At what pressure does the mean nearest-neighbour distance of BaCaIN (Pmm2) reach 2.519 Å, to within 0.007 Å? We answer this with calculations using PBEsol in VASP 6.6.1. We can carry out runs at 0, 1, 2 and 4 GPa and at no other settings.

The search opens with a run at 0 GPa, which gives 2.576 Å.

So far the value is too high. Physics gives a clear hint here: pressure usually brings the atoms closer together. Following that hint, we move to 1 GPa and obtain 2.553 Å.

By a straight-line estimate from the two latest runs, we need about 2.5 GPa. The closest setting is 2 GPa, which gives 2.533 Å.

We moved in the right direction, but too little. The next run, further on at 4 GPa, gives 2.500 Å.

Linear interpolation between 2 GPa and 4 GPa suggests the target of 2.519 Å would be reached at about 2.8 GPa, but that is not one of the available settings. Neither 2 GPa nor 4 GPa lands within the tolerance. The closer one is 2 GPa, which gives 2.533 Å.

Here are all the runs from this section, arranged in the order in which they were performed.

```
pressure (GPa)  mean nearest-neighbour distance (Å)
0                                             2.576
1                                             2.553
2                                             2.533
4                                             2.500
```